**Finding one of the crystals that contain germanium with the wanted effective electron mass**

Which of 16 crystals that contain germanium has an effective electron mass of 0.217 mₑ, within 0.020 mₑ? To answer this, we calculated the effective electron mass of the candidates one at a time, with PBEsol in VASP 6.6.1. The table below lists the minimum direct gap of the candidates, taken from calculations carried out earlier.

| candidate | minimum direct gap (eV) |
|---|---|
| SiGeSeS3 (P1) | 2.109 |
| HfTiGe2O6 (P4/mmm) | 1.644 |
| Ge5Te2Se2S (Cm) | 0.294 |
| Ca2Ge3O8 (C2/m) | 3.498 |
| MgCdGePbO6 (R3) | 0.655 |
| Cs2GeCl6 (Fm-3m) | 2.177 |
| SiGe2PbO8 (P3m1) | 1.242 |
| In2GeSnO6 (R3) | 1.598 |
| Ba3GeO4 (Pm-3m) | 1.538 |
| Y2Ge2Te5 (P-3m1) | 0.897 |
| ScGaSiGeO7 (P1) | 3.855 |
| SiGeSnPbO8 (Imm2) | 0.458 |
| Zr4NiPt3Ge4 (R3m) | 1.276 |
| Hf2GeSnO8 (Cmm2) | 2.479 |
| GePbSeS (Pmc2_1) | 0.905 |
| In8SiGeO16 (P-1) | 1.141 |

Within crystals that contain germanium, earlier results show the minimum direct gap and the effective electron mass rising together for the most part, with a larger minimum direct gap mostly meaning a larger effective electron mass, and this informed the order of the search.

A first calculation, for HfTiGe2O6, yielded an effective electron mass of 0.256 mₑ. The result was too high. We therefore chose a candidate with a smaller minimum direct gap, Ba3GeO4 with 1.538 eV, and obtained 0.335 mₑ. The result for Ba3GeO4 moved away from the target, contrary to the rule of thumb, so the minimum direct gap is evidently not all that counts. We continued the search from there. With the value above the target, we moved to In8SiGeO16, whose minimum direct gap of 1.141 eV is smaller, and found 0.215 mₑ. This is the crystal that was sought, so the search ended here after three runs.